This section records a search among 10 crystals of space group R-3m for one with a Debye temperature of 274.52 K, with a tolerance of 20.00 K. Candidates are calculated one after another with SevenNet-l3i5 using SevenNet.

Known values of mean atomic mass for the candidates are as follows.

| candidate | mean atomic mass (u) |
|---|---|
| Zr4SiO10 | 36.9 |
| GeSnN2 | 54.8 |
| TiSnC2 | 47.6 |
| ZrNbO4 | 41.4 |
| MgGa3Ni4 | 58.5 |
| Nb2VB6 | 33.5 |
| MgGeN2 | 31.2 |
| LiPd | 56.7 |
| Rb2Pb3Bi | 166.9 |
| Gd2PSe | 106.1 |

For crystals of space group R-3m, previous results indicate that the mean atomic mass and the Debye temperature tend to move in opposite directions, a higher mean atomic mass mostly accompanying a lower Debye temperature. The next candidate is chosen with this in mind.

The first calculation, for Nb2VB6, yields 787.59 K.

Since the result exceeds the target, Gd2PSe is chosen next for its higher mean atomic mass of 106.1 u. Its value is 272.24 K.

The search therefore ends here, after two runs, with this crystal as the answer.